Using VASP 6.6.1 with rSCAN, we calculate the formation energy of one candidate at a time until one of the 8 crystals of space group P-3m1 that contain tantalum comes within 0.030 eV/atom of 0.270 eV/atom. To guide the search we use the mean atomic mass, already known for each candidate and listed below.

```json
[
  {"candidate": "Ta2NbC3", "mean atomic mass (u)": 82},
  {"candidate": "Ta2NbGe3", "mean atomic mass (u)": 112},
  {"candidate": "ScTa", "mean atomic mass (u)": 113},
  {"candidate": "TiTa", "mean atomic mass (u)": 114},
  {"candidate": "TaV", "mean atomic mass (u)": 116},
  {"candidate": "Ta2NbP3", "mean atomic mass (u)": 91},
  {"candidate": "HfTa", "mean atomic mass (u)": 180},
  {"candidate": "ZrTa", "mean atomic mass (u)": 136}
]
```

For crystals of space group P-3m1 that contain tantalum, earlier results give a useful rule: the mean atomic mass and the formation energy mostly rise together, so a higher mean atomic mass points to a higher formation energy. We let this guide the search. Our first calculation is for Ta2NbP3, with a result of -0.562 eV/atom. That is too low, so we turn to a crystal with a higher mean atomic mass: ZrTa, with 136 u. It gives 0.274 eV/atom. This crystal is the one we were looking for, since its result lies within the tolerance of the target.